The question here is what pressure brings the lattice parameter c of WSbI (P-6m2) to 14.4584 Å, within 0.0300 Å. Runs with rev-vdW-DF2 in Quantum ESPRESSO 7.5 are used to find it. The data set contains runs for 0, 1.5, 3 and 4.5 GPa, and for no other settings.

At 3 GPa, the first calculation gives 14.2909 Å. The current value is too low, and pressure usually shortens the lattice parameters. The search therefore moves to 1.5 GPa, which gives 14.4703 Å. The result is within the tolerance, so the search stops here. Interpolated between the runs, the point where the value is exactly 14.4584 Å lies at about 1.60 GPa.